Screening crystals of space group Fm-3m by band gap

The goal is a crystal with a band gap of 8.8 eV, within 0.3 eV. The candidates are 11 crystals of space group Fm-3m. We compute them one after another with r2SCAN+D3(BJ) in GPAW 26.7.0.

Earlier calculations give the mean nearest-neighbour distance of each candidate, as listed below.

| candidate | mean nearest-neighbour distance (Å) |
|---|---|
| K2NaAsCl6 | 2.71 |
| Na3As | 3.03 |
| Li3As | 2.62 |
| Li3Bi | 2.87 |
| Li3P | 2.54 |
| RbKCd2F6 | 2.37 |
| K3Bi | 3.68 |
| Rb2LiInCl6 | 2.72 |
| Cs2GeF6 | 2.12 |
| Li3In | 2.84 |
| K2SiF6 | 1.95 |

The choice of candidates follows a trend in earlier results for crystals of space group Fm-3m. There, a larger mean nearest-neighbour distance mostly comes with a smaller band gap.

K3Bi is calculated first. The result is 0.9 eV. The result undershoots. A smaller mean nearest-neighbour distance should help, so we take RbKCd2F6 (2.37 Å). It returns 3.8 eV. The value lies below the target, so we move to a smaller mean nearest-neighbour distance. K2SiF6 has 1.95 Å and gives 8.8 eV. It matches 8.8 eV within the tolerance. The search ends after three runs.